At which biaxial strain in the (001) plane does the strain normal to the plane of TaNbN2 (Imm2) hit -1.40 %, within 0.10 %? We find out by running LDA calculations in SIESTA 5.4.2. The settings available for runs are -3, -1.5, +1.5 and +3 %, and only those.

The first run, at -3 %, gives 1.56 %. So far the result is too high. We know that a crystal that is stretched in a plane usually gets thinner across it, so that points to -1.5 % as the next setting. It gives 0.75 %. From the last two runs, a linear estimate lands at about +2.5 %. The closest setting we can use is +3 %. Result: -1.39 %. That is inside the tolerance, so the search stops here after three runs.

All of the runs mentioned so far are summarised below, in the sequence in which they were made.

| strain (%) | normal strain (%) |
|---|---|
| -3 | 1.56 |
| -1.5 | 0.75 |
| 3 | -1.39 |